Tuning the volume per atom of Ta2NbN3 (P-62m) by pressure

For Ta2NbN3 (P-62m), we look for the pressure that gives a volume per atom of 11.090 Å³ within 0.010 Å³. The volume per atom is calculated with PBEsol, using VASP. Only the following settings can be used in a run: 0, 2, 4 and 8 GPa.

We start at 0 GPa. The result is 11.229 Å³. The next run uses 4 GPa and gives 11.095 Å³. This choice follows from two facts: the value so far is too high, and pressure lowers the volume per atom. This is within the tolerance, so the search ends.